### Locating the pressure at which ZrO (P-62m) reaches a target volume per atom

Search over pressure for ZrO (P-62m). Goal: volume per atom 12.315 Å³ ± 0.050 Å³. Each run uses PBEsol in VASP. The available settings are limited to 0, 5, 10, 15 and 20 GPa.

Run 1 at 0 GPa yields 12.607 Å³. Pressure lowers the volume per atom. With the value too high, the next run uses 10 GPa and gives 12.081 Å³.

A straight line through the last two runs reaches the target at about 5.6 GPa. The nearest available setting, 5 GPa, gives 12.330 Å³. The result lies within tolerance. Total: three runs.